A crystal with an effective electron mass of 0.105 mₑ (tolerance 0.020 mₑ) is sought among 11 crystals of four elements. Each candidate is calculated in turn, using PBE in GPAW. From earlier calculations, the minimum direct gap is available for every candidate. These values are tabulated below.

| candidate | minimum direct gap (eV) |
|---|---|
| Zn2CdSe2S (I-4m2) | 1.0 |
| LuScTa2O8 (P2) | 4.0 |
| Sr2ZrHfO6 (C2/m) | 3.9 |
| Sr2SnPbO6 (C2/m) | 1.0 |
| Ca2ZrSnO6 (P4/mmm) | 3.0 |
| Cs2KInF6 (Fm-3m) | 5.5 |
| K2Au2I3Br3 (Fmm2) | 0.5 |
| NaBiSeS (I4_1md) | 0.8 |
| KLiTe2H2 (Pm) | 2.3 |
| SiGe4SnN8 (C2/m) | 1.2 |
| HfSi2GeO8 (R3m) | 3.8 |

The selection was guided by earlier results for crystals of four elements, according to which those with a larger minimum direct gap mostly have a larger effective electron mass. For Sr2ZrHfO6, taken first, the effective electron mass is found to be 0.625 mₑ. Too high. Next is KLiTe2H2, whose minimum direct gap is smaller (2.3 eV). Result: 0.537 mₑ. The value exceeds the target. A smaller minimum direct gap is chosen, that of NaBiSeS (0.8 eV), giving 0.121 mₑ. With this result the search ends, since this crystal is the one being looked for.